Finding the biaxial strain in the (110) plane at which BaTiO3 (cubic perovskite) reaches a target mean nearest-neighbour distance

The question here is the biaxial strain in the (110) plane at which the mean nearest-neighbour distance of BaTiO3 (cubic perovskite) comes to 2.123 Å, within 0.003 Å. It is answered by calculations with rigid-ion Morse in LAMMPS. Calculations can be done at -3, -1.5, 0, +1.5 and +3 % and at no other setting.

The first run, at 0 %, gives 2.167 Å.

It is known that stretching a crystal usually moves its atoms apart. With the current value too high, the search continues at -3 %, which yields 2.122 Å.

This agrees with 2.123 Å to within the tolerance, and the search is complete.